Calculations with PBE in VASP 6.6.1 determine which strain along [001] under uniaxial stress brings the band gap of Zn3BeTe4 (Cm) to 1.427 eV, within 0.008 eV. The available settings are restricted to 0, +1, +2 and +3 %.

The first run, at 0 %, gives 1.583 eV.

Because the starting setting lies at the edge of the range and its result is too high, the remaining settings all lie on one side. Of these, +1 % is run next and yields 1.537 eV.

A straight line through the last two runs reaches the target at about +3.4 %. The nearest available setting is +3 %, which gives 1.427 eV.

The value is within the tolerance. The search ends.